The target is a mean nearest-neighbour distance of 2.4130 Å for W2SeS3 (single layer), with a tolerance of 0.0006 Å. The setting varied is the strain along a shortest lattice vector under uniaxial stress. Each run uses Stillinger-Weber in LAMMPS. Only the settings 0, +1, +2 and +4 % were available for the runs.

The first run, at 0 %, gives 2.4074 Å. The result so far is too low. It is known that stretching a crystal usually moves its atoms apart. The next run therefore uses +1 %. It gives 2.4116 Å.

The result moved toward the target but fell short. We continue to +2 %. This gives 2.4148 Å. No setting meets the target of 2.4130 Å. The neighbouring settings +1 % and +2 % give results on either side of it, but neither lies within the tolerance. The closer of the two is +1 %, with 2.4116 Å. A straight line between the two results reaches the target at about +1.4 %.